### A screen of crystals that contain magnesium for a given minimum direct gap

Target: a minimum direct gap of 1.364 eV ± 0.100 eV, sought among 11 crystals that contain magnesium. Each candidate is a separate HSE06+D3 calculation in VASP 6.6.1. Each candidate's mean atomic mass, known in advance, is as follows.

\begin{tabular}{lrr}
\hline
candidate & structure & mean atomic mass (u) \\
\hline
MgH6C2 & P2\_1/c & 6.0 \\
Mg2Sc2Te2S3 & P-3m1 & 54.4 \\
MgPSe3 & R-3 & 58.4 \\
Mg2Ga2Te2S3 & P-3m1 & 59.9 \\
MgGa2Se4 & R-3m & 68.5 \\
Mg2In2Te2S3 & P-3m1 & 70.0 \\
Mg2Al2Se5 & P-3m1 & 55.3 \\
MgSc2Se4 & R-3m & 61.4 \\
Mg2Al2Te2S3 & P-3m1 & 50.4 \\
MgCl2 & R-3m & 31.7 \\
MgAl2Se4 & R-3m & 56.3 \\
\hline
\end{tabular}

For crystals that contain magnesium, earlier results link a higher mean atomic mass to a smaller minimum direct gap in most cases, so candidates were chosen with this in mind.

The search begins with Mg2Al2Se5, whose minimum direct gap comes out at 2.210 eV. With the result too high, the next choice is MgGa2Se4, which has a higher mean atomic mass (68.5 u). The calculation gives 1.317 eV. As this is close enough to the target of 1.364 eV, no further crystals were examined.